# Setting the volume per atom of MgAu (CsCl type) by adjusting the pressure

Using PET-MAD-S 1.6 in UPET 0.3.1, we look for the pressure that brings the volume per atom of MgAu (CsCl type) to 16.67 Å³, within 0.10 Å³. Any answer must be taken from the settings that can actually be run, which are 0, 5, 10 and 15 GPa.

At 0 GPa, the first value obtained is 17.62 Å³. As pressure lowers the volume per atom, and the result so far is too high, 10 GPa is tried next. It yields 15.94 Å³. Drawing a straight line through the last two results puts the target at roughly 5.7 GPa. We therefore run at 5 GPa, the closest setting available, and get 16.65 Å³. This meets the target of 16.67 Å³ within the tolerance, so no further runs are needed.

Here is the full list of runs from this section, in the order they were run.

<table>
<tr><th>pressure (GPa)</th><th>volume per atom (Å³)</th></tr>
<tr><td>0</td><td>17.62</td></tr>
<tr><td>10</td><td>15.94</td></tr>
<tr><td>5</td><td>16.65</td></tr>
</table>